This entry determines the biaxial strain in the (010) plane at which the minimum direct gap of ZrHf2TiO8 (Pm) reaches 3.00 eV, within 0.01 eV, using PBE calculations in CP2K 2026.2. Relaxed structures served as input, obtained beforehand with PBEsol. Calculations are available only at the following settings: 0, +1.5, +3 and +4.5 %.

The search begins at 0 %, with a result of 3.08 eV. Too high a value at the very first setting, which lies at one end of the range, leaves settings on one side only. Of these, +3 % is tried next and gives 2.91 eV.

Drawing a straight line through the two latest results puts the target near +1.4 %. At +1.5 %, the nearest setting, the result is 3.01 eV. The search is complete after three runs, since the result lies within the tolerance.